Target effective hole mass: a search over crystals of space group P2_1/c

Which of 9 crystals of space group P2_1/c has an effective hole mass of 0.463 mₑ, within 0.080 mₑ? The effective hole mass is calculated one candidate at a time with PBEsol in VASP.

The following table gives the minimum direct gap of every candidate. The values come from earlier calculations.

\begin{tabular}{lr}
\hline
candidate & minimum direct gap (eV) \\
\hline
K5SnAs3 & 0.59 \\
Ba2Bi2O5 & 1.98 \\
IrAs2 & 1.01 \\
CO2 & 6.21 \\
HfSiO4 & 3.06 \\
MgNb2O6 & 3.28 \\
MgSc2ZrO6 & 4.03 \\
RbInBr4 & 1.96 \\
ScAl2BiO6 & 1.80 \\
\hline
\end{tabular}

The choice is guided by earlier results for crystals of space group P2_1/c. In these, the effective hole mass is mostly larger where the minimum direct gap is larger. The first candidate is HfSiO4. Its effective hole mass comes out at 2.033 mₑ. Too high. Next is IrAs2, whose minimum direct gap is smaller at 1.01 eV. The result is 0.484 mₑ. This meets the target of 0.463 mₑ. The search ends here.